To find which of 8 films with (0001) faces reaches an ionisation energy of 8.1 eV to within 0.1 eV, candidates were calculated in turn using PW91 as implemented in GPAW 26.7.0. Before the calculations, the structures were relaxed with PBE. Earlier calculations give the band gap for each candidate, as shown below.

```
candidate         crystal structure                    film  band gap (eV)
Si15As2N18(0001)                  –  7 Å, As at the surface           1.15
Si15P2N18(0001)                   –   7 Å, P at the surface           1.47
Si3N4(0001)                  P6_3/m                   4.4 Å           1.24
SiO2(0001)                   P3_121                   9.2 Å           3.78
Si15Sb2N18(0001)                  –  7 Å, Sb at the surface           1.47
Y2O3(0001)                     R-3c                   7.6 Å           2.50
Al2O3(0001)                    R-3c                   8.8 Å           4.68
Ga2O3(0001)                    R-3c                   9.1 Å           2.66
```

Earlier results for films with (0001) faces show that those with a larger band gap mostly have a higher ionisation energy, and this trend guided the choice.

The initial candidate, Si15As2N18(0001), has a calculated ionisation energy of 5.4 eV. The value being too low, the search turns to SiO2(0001), which has a larger band gap (3.78 eV). Its calculated value is 8.2 eV. Its result meets the target of 8.1 eV within the tolerance, which identifies it as the crystal sought.